Here, r2SCAN calculations in the unnamed code locate the biaxial strain in the (0001) plane that gives Ta2N (P-31m) an in-plane stress of −7.09 GPa to within 0.70 GPa. Only the settings -1.5, -0.75, +0.75 and +1.5 % are available for this search.

A first run at +0.75 % returns 3.78 GPa. So far the result is too high, and more stretching needs more tensile stress. The next run therefore uses −1.5 % and yields −7.34 GPa. This result is close enough to −7.09 GPa, and the search ends after two runs. Between the runs, interpolation gives about −1.449 % for exactly −7.09 GPa.